### Which strain along [111] under uniaxial stress gives ZnNiSb (half-Heusler) the Fermi velocity I want

To find the strain along [111] under uniaxial stress at which the Fermi velocity of ZnNiSb (half-Heusler) comes to 8.451 ×10⁵ m/s, give or take 0.010 ×10⁵ m/s, I did a series of rev-vdW-DF2 runs in VASP. All structures come from an earlier relaxation with PBEsol. The only settings available for runs are 0, +0.5, +1 and +1.5 %.

At 0 % the result is 8.650 ×10⁵ m/s.
Since the starting setting was already an extreme one and the result was too high, I could only move in one direction. The next run, with +0.5 %, gives 8.592 ×10⁵ m/s.
The linear estimate from the last two points is about +1.72 %. I ran the closest available setting, +1.5 %, and got 8.450 ×10⁵ m/s.
That is close enough to 8.451 ×10⁵ m/s, so I ended the search here.

For reference, I have collected all of these runs below in the order I ran them.

| strain (%) | mean Fermi velocity (×10⁵ m/s) |
|---|---|
| 0 | 8.650 |
| 0.5 | 8.592 |
| 1.5 | 8.450 |